## Finding a crystal of the required ionisation energy among films that contain gallium

Which of these 9 films that contain gallium comes to an ionisation energy of 5.906 eV within 0.050 eV? Candidates are taken one at a time, with vdW-DF2 calculations in SIESTA 5.4.2. The geometries used here come from an earlier relaxation with PBEsol. Values of band gap already calculated for the candidates:

| candidate | crystal structure | film | band gap (eV) |
|---|---|---|---|
| InGaZnO4(11-20) | R3m | 6.6 Å | 1.7 |
| GaInN2(010) | Cm | 5.0 Å | 0.6 |
| GaAgSe2(110) | I-42d | 8.4 Å | 1.4 |
| Ga2O3(100) | C2/m | 6.0 Å | 2.1 |
| GaInSbAs(11-20) | R3m | 6.5 Å | 0.3 |
| Al2Ga2InP5(11-20) | R3m | 5.9 Å | 0.7 |
| AlGaInN3(11-20) | P3m1 | 9.8 Å | 1.1 |
| GaInP2(110) | I-42d | 8.0 Å | 1.4 |
| GaN(10-10) | wurtzite | 11.0 Å | 1.6 |

Among films that contain gallium, a larger band gap has mostly gone with a higher ionisation energy in earlier results. The search uses this as a guide.

The first candidate is AlGaInN3(11-20), and its ionisation energy comes out as 5.579 eV. That is too low, so a crystal with a larger band gap is next: GaInP2(110), whose band gap is 1.4 eV. It gives 5.477 eV. With GaInP2(110) the value moved away from the target rather than towards it, which shows that band gap is not the whole story. The search continues. As the result is below the target, the next candidate should have a larger band gap. InGaZnO4(11-20), at 1.7 eV, comes out at 6.627 eV. Above target, hence a candidate with a smaller band gap: GaN(10-10), with 1.6 eV, giving 5.933 eV. That matches the target of 5.906 eV. Search closed after four runs.